**Finding the biaxial strain in the (100) plane that gives YSc2GaN4 (I4/mmm) a chosen band gap**

The question is at which biaxial strain in the (100) plane the band gap of YSc2GaN4 (I4/mmm) reaches 0.37 eV, within 0.01 eV. We answer it with PBEsol calculations in Quantum ESPRESSO. Each run must use one of the settings -3, -2, -1 and 0 %. Other settings are not available.

The first run, at 0 %, gives 0.43 eV. The first run used a setting at one end of the available range, and its result came out too high. Only settings on one side are left to try, so the next run uses -2 %. It gives 0.31 eV. From a linear estimate through the two most recent runs, the target should lie at about -1.0 %. The next run is at -1 %, the nearest available setting, and gives 0.37 eV. That is close enough to the target, and no further run is needed.

For reference, all runs are collected in the following table in the order they were carried out.

| strain (%) | band gap (eV) |
|---|---|
| 0 | 0.43 |
| -2 | 0.31 |
| -1 | 0.37 |